A target work function among films with (11-20) faces that contain aluminium

Goal: a work function of 3.52 eV (tolerance 0.05 eV) among 14 films with (11-20) faces that contain aluminium. Method: PBE in VASP 6.6.1, one candidate per run.

For each candidate, the mean nearest-neighbour distance from earlier calculations is as follows.

\begin{tabular}{lrrr}
\hline
candidate & crystal structure & film & mean nearest-neighbour distance (Å) \\
\hline
TaAl(11-20) & WC type & 7.3 Å & 2.7723 \\
AlCoCu(11-20) & P3m1 & 4.0 Å & 2.4226 \\
Al2BiAs(11-20) & R3m & 6.4 Å & 2.5531 \\
SrAlCdSi2(11-20) & P3m1 & 6.5 Å & 2.6140 \\
Al7Cu(11-20) & R-3m & 5.7 Å & 2.6740 \\
Al4P2SeS2(11-20) & – & 8 Å, Se at the surface & 2.3543 \\
Al5Ni2(11-20) & R-3m & 4.3 Å & 2.4907 \\
Mg2Al3In(11-20) & – & 9 Å, In at the surface & 2.8732 \\
Al3CoNiAg(11-20) & P3m1 & 6.3 Å & 2.5083 \\
Al3PtIr(11-20) & P3m1 & 4.2 Å & 2.4959 \\
TiAl(11-20) & WC type & 8.6 Å & 2.7380 \\
AlCo(11-20) & R-3m & 4.1 Å & 2.4168 \\
MgAl(11-20) & R-3m & 9.2 Å & 2.8823 \\
Al3NiPt(11-20) & P3m1 & 6.2 Å & 2.4676 \\
\hline
\end{tabular}

Earlier results for films with (11-20) faces that contain aluminium link the two properties: a larger mean nearest-neighbour distance mostly means a smaller work function. I pick the candidate accordingly.

I began with Al7Cu(11-20), whose work function I calculated as 4.20 eV. The result is above the target. Next came MgAl(11-20), with a larger mean nearest-neighbour distance of 2.8823 Å, which gave 3.54 eV. That matches the target of 3.52 eV within the tolerance, so this is the crystal I was after.